Picking one of the crystals of space group P4/mmm by its formation energy

The target was a formation energy of −1.920 eV/atom, within 0.100 eV/atom, and the candidates were 9 crystals of space group P4/mmm. I calculated them one at a time with HSE06 in the unnamed plane-wave code. For each candidate, the mean nearest-neighbour distance from earlier calculations is shown in the table.

```
candidate  mean nearest-neighbour distance (Å)
Al2SbAs                                  2.747
Ba2TiRuO6                                2.144
BaTi2PbS6                                2.572
AlInIr6                                  2.696
SrSc2ZrO6                                2.124
Pb2SeS                                   3.036
Ba3ZnP2O                                 2.486
AlInPt6                                  2.737
Ba2NbGaO6                                2.134
```

I relied on a trend seen in earlier results for crystals of space group P4/mmm: a larger mean nearest-neighbour distance mostly came with a higher formation energy. The first candidate was AlInIr6, and its formation energy came out as −0.169 eV/atom. The result was above the target, so the next candidate needed a smaller mean nearest-neighbour distance. I chose Ba2NbGaO6 (2.134 Å), which gave −2.718 eV/atom. Since the value was too low, I went for Ba3ZnP2O, with a larger mean nearest-neighbour distance of 2.486 Å. It came out at −1.333 eV/atom. Too high, so I moved to a smaller mean nearest-neighbour distance and tried Ba2TiRuO6, whose mean nearest-neighbour distance is 2.144 Å. The result was −2.531 eV/atom. No untried candidate had a mean nearest-neighbour distance between 2.144 Å and 2.486 Å, which is where the results and the search rule placed the crystal we were after. I closed the search at that point. The closest value came from Ba3ZnP2O, at −1.333 eV/atom.